### Selecting a crystal from crystals that contain oxygen by its band gap

This part of the report searches 13 crystals that contain oxygen for one with a band gap of 5.810 eV, within 0.200 eV, and the band gap of each candidate is calculated in turn with PBEsol in FLEUR. All calculations were done on structures that had previously been relaxed with r2SCAN.

Since the mean atomic mass is already available for every candidate, it is given in the following table.

| candidate | structure | mean atomic mass (u) |
|---|---|---|
| HfSnO4 | P-4m2 | 60.20 |
| Mg3ZnSi2O8 | R-3m | 23.03 |
| HgPt3O6 | Cmmm | 88.18 |
| SiO2 | C2/m | 20.03 |
| Sc2AlInO6 | R3 | 32.77 |
| NbInO4 | P2/c | 45.29 |
| LaTeO | Cmce | 94.17 |
| CaW2O6 | P-31m | 55.97 |
| Hf2SnO6 | Immm | 63.52 |
| ZnO | P4_2/mnm | 40.69 |
| CuWO4 | P-1 | 51.90 |
| Cu7AgO4 | P2/m | 51.39 |
| YScAl2O6 | Imm2 | 28.38 |

Previous results for crystals that contain oxygen reveal a tendency for a higher mean atomic mass to accompany a smaller band gap, and the candidates were chosen with this in mind.

1. I started with ZnO, and its band gap comes out as 0.717 eV.
2. Since the result is too low, I chose a crystal with a lower mean atomic mass next, namely SiO2 (20.03 u), and it gives 5.883 eV.

That is within the tolerance, which identifies this crystal as the one being searched for.